We look for an effective electron mass of 0.90 mₑ, to within 0.01 mₑ, among 12 crystals of four elements, calculating the candidates one by one with PBE+D4 in CP2K. The following table summarises what earlier calculations tell us about the minimum direct gap of each candidate.

| candidate | structure | minimum direct gap (eV) |
|---|---|---|
| ZnCd5Se3S3 | P3m1 | 0.64 |
| AlGa2SbAs2 | Imm2 | 0.44 |
| AlGa2In3P6 | P31m | 0.95 |
| Na4SrTe2F2 | P4/mmm | 0.73 |
| Rb2CaH2Cl2 | P4/mmm | 3.77 |
| NaCaIn3P4 | P-43m | 0.59 |
| NaSrIn3P4 | P-43m | 0.34 |
| AlGa2Sb2P | I-4m2 | 0.55 |
| BaInIO2 | Cmcm | 2.22 |
| Al2Ga2As3P | Cm | 1.06 |
| Al4TeSeS2 | R3m | 1.13 |
| Al3InSb2As2 | Amm2 | 0.36 |

Earlier results for crystals of four elements show that those with a larger minimum direct gap mostly have a larger effective electron mass, and we use this to guide the choice.

Our first choice is Al2Ga2As3P. Its effective electron mass is 0.09 mₑ. That is too low, so next comes a crystal with a larger minimum direct gap: Rb2CaH2Cl2, whose minimum direct gap is 3.77 eV. It gives 0.90 mₑ. This is the crystal we were looking for, and the search ends here.